### Ba2SrTi3O9 (Cmmm): finding the pressure that gives the wanted band gap

The task: find the pressure at which Ba2SrTi3O9 (Cmmm) has a band gap of 2.34 eV, within 0.02 eV. We use r2SCAN in VASP for each run. The calculations can be done at 0, 5, 10 and 20 GPa. No other settings are available.

At 0 GPa, the first run gives 2.20 eV. Since the first setting was at the end of the list and gave a value that is too low, the remaining settings all lie on one side. We take 10 GPa. The result is 2.31 eV. Good direction, but we need more. At 20 GPa the result is 2.40 eV. The settings 10 GPa and 20 GPa are neighbours, and the target of 2.34 eV lies between their results. Neither result is within the tolerance, though. The closest is 10 GPa, with 2.31 eV. A straight line between the two results reaches the target at about 13.3 GPa.